Searching films that contain oxygen for a given work function

Question: which of 11 films that contain oxygen has a work function of 4.1 eV, within 0.1 eV? We calculate the work function with PBE in Quantum ESPRESSO, one candidate at a time. For every candidate, the mean nearest-neighbour distance is available from earlier calculations. They are listed below.

| candidate | crystal structure | film | mean nearest-neighbour distance (Å) |
|---|---|---|---|
| Zr3VO8(001) | Immm | 3.4 Å | 1.97 |
| TiVO4(100) | I-4m2 | 5.7 Å | 1.85 |
| Ag3O4(010) | P2_1/c | 13.9 Å | 2.04 |
| Ti3Sn3Se2O10(010) | – | 10 Å, Se at the surface | 2.07 |
| VO2(100) | rutile | 9.2 Å | 1.84 |
| MgZn3O4(010) | Amm2 | 4.0 Å | 1.93 |
| Sr2CuO3(100) | Immm | 7.1 Å | 2.08 |
| Ti2O3(100) | Pnma | 15.8 Å | 2.01 |
| Sr2RuMoO6(100) | I4/m | 5.6 Å | 1.97 |
| MnO2(100) | rutile | 6.7 Å | 1.86 |
| Sr2TiNbO6(100) | I4/m | 8.5 Å | 2.05 |

Earlier results on films that contain oxygen link the two properties. Where the mean nearest-neighbour distance is larger, the work function is mostly smaller, and this guides which candidate to try.

Sr2TiNbO6(100) first. Its work function is 3.0 eV.

Too low. So next a crystal with a smaller mean nearest-neighbour distance: Sr2RuMoO6(100), whose mean nearest-neighbour distance is 1.97 Å. It gives 4.2 eV.

This is the crystal that was sought, with a value matching 4.1 eV.